**Control of the strain normal to the plane of Ti2NiPtSi4 (Pm) through the biaxial strain in the (001) plane**

This section finds the biaxial strain in the (001) plane that gives Ti2NiPtSi4 (Pm) a strain normal to the plane of 1.78 %, within 0.20 %. All runs used MACE-MPA-0 as implemented in MACE. Only -1.6, -0.8, +0.8 and +1.6 % are available as settings for the runs.

Starting at +1.6 %, we obtain -1.52 %. It is known that a crystal that is stretched in a plane usually gets thinner across it. The result so far was too low, so the next setting was -0.8 %. This gave 0.89 %. The linear estimate is -1.69 %. The nearest setting we can use is -1.6 %. It gives 1.81 %. The search stops here, since the result matches 1.78 % within the tolerance.